### Selection among crystals of four elements by elastic constant C33

A crystal with an elastic constant C33 of 236.61 GPa within 9.00 GPa is sought among 12 crystals of four elements. The calculations, performed one candidate at a time, employ SevenNet-0 in SevenNet. Earlier calculations provide the volume per atom for every candidate, as summarised in the following table.

```
candidate           volume per atom (Å³)
CoNiRuGe6 (P3m1)                    16.1
SrCaCr2Bi4 (P4mm)                   29.2
HfSi2SnO8 (I-4)                     10.0
Al3CoNiPt (P4mm)                    12.8
K5AuSeC (R3m)                       41.7
TiTaCo9W (P4mm)                     11.8
Hf2TiPb3O9 (P3m1)                   14.0
Sr2TaBiO6 (R-3)                     15.2
MgZnSi2O6 (R3)                       9.2
Cd5TeSe2S2 (I-4m2)                  29.6
InNi2CuBi (P3m1)                    17.4
Ba2NbInO6 (P4/mmm)                  15.0
```

As earlier results for crystals of four elements show, candidates whose volume per atom is larger usually have an elastic constant C33 that is lower. The search is steered by this trend.

The initial candidate, HfSi2SnO8, returns an elastic constant C33 of 258.40 GPa. The result being too high, the search proceeds to TiTaCo9W, whose volume per atom of 11.8 Å³ is larger. It returns 237.57 GPa. Its result meets the target of 236.61 GPa, so this is the crystal that was looked for.